This entry seeks the biaxial strain in the (001) plane at which Ti2CS2 (I4/mmm) has an in-plane stress of 1.542 GPa. A deviation of 0.400 GPa is accepted. The runs use PBE+D3(BJ) in GPAW. The permitted settings are -1, -0.5, +0.5 and +1 %. Runs at other settings are not possible.

Starting at -0.5 % gives a value of -1.856 GPa. The result up to now is too low. The relevant fact is that more stretching needs more tensile stress. This points toward +0.5 %. At +0.5 % the value is 1.790 GPa. The result matches the target of 1.542 GPa within the tolerance. The search stops after two runs.